The study seeks the pressure at which AlBAs2 (P-4m2) has a mean nearest-neighbour distance of 2.195 Å, within 0.002 Å. We run PET-OMat-S in UPET 0.3.1 to find it. Runs are available at 0, 2, 4 and 6 GPa and at no other setting.

The first run, at 4 GPa, gives 2.208 Å. It is known that pressure usually brings the atoms closer together. As the present result is too high, the search continues with 6 GPa and finds 2.194 Å. At 6 GPa, we obtain 2.194 Å, within the tolerance of the target, after two runs. Between the runs, the value would reach exactly 2.195 Å at about 5.86 GPa.